Runs with revPBE in GPAW are used to locate the pressure at which the Fermi velocity of ReO3 (ReO3 type) equals 9.033 ×10⁵ m/s, within 0.030 ×10⁵ m/s. Available settings for the runs: 0, 5, 10, 15 and 20 GPa. No other values can be run.

Run 1, at 0 GPa, gives 8.581 ×10⁵ m/s. The starting setting was the end of the available range, and its value was too low. The search can move in one direction only. Next: 10 GPa, giving 8.962 ×10⁵ m/s. Right direction, too short a step. Run at 15 GPa: 9.133 ×10⁵ m/s. Between 10 GPa and 15 GPa there is no further setting, and the target 9.033 ×10⁵ m/s lies between their results without either being within tolerance. Nearest result: 8.962 ×10⁵ m/s, from 10 GPa. Estimated crossing by straight line: about 12.1 GPa.